At which pressure does the mean nearest-neighbour distance of NbC (rock salt) reach 2.2501 Å, within 0.0005 Å? We answer this with CHGNet 0.3.0 calculations in the chgnet package. Runs can be performed at 0, 1.5, 3 and 4.5 GPa, but not at any intermediate setting.

The first calculation, at 4.5 GPa, yields 2.2437 Å.

Because pressure usually brings the atoms closer together, a value that is too low points toward 3 GPa. That run gives 2.2469 Å.

A straight line through the last two runs reaches the target at about 1.5 GPa. The nearest available setting, 1.5 GPa, gives 2.2499 Å.

That result meets the target of 2.2501 Å within the tolerance, and we stop after three runs.

For reference, all of these runs are collected below in the order they were carried out.

| pressure (GPa) | mean nearest-neighbour distance (Å) |
|---|---|
| 4.5 | 2.2437 |
| 3 | 2.2469 |
| 1.5 | 2.2499 |